## Tuning the density of MnNi6Pt (P4/mmm) by pressure

Target: a density of 11.07 g/cm³ for MnNi6Pt (P4/mmm), within 0.04 g/cm³. The setting varied is pressure, and the density is calculated with MACE-MPA-0 using MACE. Only the following settings can be checked: 0, 5, 10 and 20 GPa.

Starting at 0 GPa yields 10.58 g/cm³. The value so far is too low. Since pressure raises the density, the next run moves to 10 GPa, which gives 11.06 g/cm³. The result meets the target (11.07 g/cm³) within tolerance. Search complete.